## Finding a crystal with a given minimum direct gap among crystals that contain sulfur

To find which of 8 crystals that contain sulfur reaches a minimum direct gap of 1.158 eV within 0.050 eV, candidates are calculated in turn with LDA (VWN) in FLEUR. The crystal structures used here had been relaxed beforehand with HSE06. The following table lists the candidates together with their known mean atomic mass.

| candidate | mean atomic mass (u) |
|---|---|
| Bi2SO2 (Pnnm) | 96.4 |
| Pb2SeS (P4/mmm) | 131.4 |
| ZnS (P6_3mc) | 48.7 |
| YInS2 (R3m) | 67.0 |
| CdPb2SeS2 (P-3m1) | 111.7 |
| ScInS2 (R3m) | 56.0 |
| MgPb2SeS2 (P-3m1) | 97.0 |
| SnS (Pnma) | 75.4 |

The search is guided by a trend seen in earlier results for crystals that contain sulfur, where a higher mean atomic mass mostly comes with a smaller minimum direct gap. We begin with MgPb2SeS2, for which the calculation gives 0.700 eV. Since the last result is too low, SnS is chosen next for its lower mean atomic mass of 75.4 u. The calculation gives 1.125 eV. With a result of 1.125 eV, SnS meets the target of 1.158 eV. The search took two runs.